**Screening crystals of four elements by volume per atom**

Here we search among 12 crystals of four elements for one with a volume per atom of 21.972 Å³, within 0.700 Å³. Each candidate is calculated in turn with WC in Quantum ESPRESSO.

For every candidate we already know the mean atomic mass, given in the following table.

```
candidate,mean atomic mass (u)
YNi2B2C (I4/mmm),39.99
ScAl2B3N6 (P31m),17.95
Li2MoGeO6 (R-3),27.85
K2TaNbO6 (Fm-3m),44.80
GeBiSbSe4 (I-4m2),102.75
Ga2BSbAs2 (P3m1),70.31
MnCoRuSi (F-43m),60.76
LiAgSnSb2 (P-4m2),95.41
LiMgAgSn (F-43m),64.46
Y2VAsO8 (I-4m2),35.97
SrHfSb2Te2 (P4mm),127.47
MgCdHgS3 (P3m1),72.25
```

Among crystals of four elements, a higher mean atomic mass has mostly gone together with a larger volume per atom in earlier results. This helps us decide which candidate to try. For the first candidate, LiMgAgSn, the calculation gives 18.535 Å³. To bring the result up, we choose MgCdHgS3, whose mean atomic mass is higher at 72.25 u. The calculation gives 24.216 Å³. Going by a linear estimate through the last two results, the target lies at a mean atomic mass near 69.17 u. Among the remaining crystals, Ga2BSbAs2 is closest with 70.31 u, and it gives 21.098 Å³. After three runs, the search stops without finding the crystal. The rule behind the search places its mean atomic mass between 70.31 u and 72.25 u, and no candidate left untried has a value there. The nearest we came was Ga2BSbAs2, with 21.098 Å³.